## Search for a given electron affinity among films with (0001) faces that contain oxygen

Calculations with PBEsol in the unnamed plane-wave code, done one candidate at a time, are used to find which of 14 films with (0001) faces that contain oxygen has an electron affinity of 6.45 eV within 0.20 eV. The table lists the band gap for each candidate, known from earlier calculations.

| candidate | crystal structure | film | band gap (eV) |
|---|---|---|---|
| La2O3(0001) | P-3m1 | 6.0 Å | 3.925 |
| LiNbO3(0001) | R-3 | 4.7 Å | 4.093 |
| In2O3(0001) | R-3c | 4.8 Å | 1.240 |
| InCu3O2(0001) | R-3m | 6.5 Å | 0.870 |
| TiNiO3(0001) | R-3 | 9.0 Å | 0.535 |
| Y2O3(0001) | P-3m1 | 5.8 Å | 3.910 |
| TiZnO3(0001) | R-3 | 18.4 Å | 3.127 |
| Sc2O3(0001) | P-3m1 | 5.5 Å | 3.965 |
| Si7Se2O12(0001) | – | 13 Å, Se at the surface | 2.423 |
| Gd2SeO2(0001) | – | 12 Å, Se at the surface | 0.732 |
| SnO2(0001) | P3_221 | 14.6 Å | 1.590 |
| Gd2O3(0001) | – | 12 Å, O at the surface | 2.965 |
| GeO2(0001) | P3_221 | 11.4 Å | 3.525 |
| MgNiO3(0001) | R-3 | 18.0 Å | 0.684 |

Within films with (0001) faces that contain oxygen, earlier results link a larger band gap to a smaller electron affinity in most cases, which guides the choice of candidates.

1. Gd2O3(0001) comes first. Its electron affinity is 2.85 eV.
2. With the result too low, TiNiO3(0001) is chosen for its smaller band gap of 0.535 eV. It returns 6.41 eV.

That value meets the target of 6.45 eV, so this crystal is the one looked for.